Target: a band gap of 1.256 eV (tolerance 0.004 eV) for MgPb4Se2S3 (Cm), to be reached by adjusting the shear strain between [001] and [010]. Method mBJ, code VASP. The structures used here come from an earlier relaxation with r2SCAN. The available settings are 0, +1.5, +3 and +4.5 %, and runs at any other setting are not possible.

Starting at +3 % gives 1.271 eV. Too high. To find the direction, a second run follows at 0 %, giving 1.334 eV. Since the last step increased the distance to the target, the search turns to +4.5 %. The result is 1.254 eV. This matches the target within tolerance. Three runs in total. An interpolation between the runs gives about +4.32 % for exactly 1.256 eV.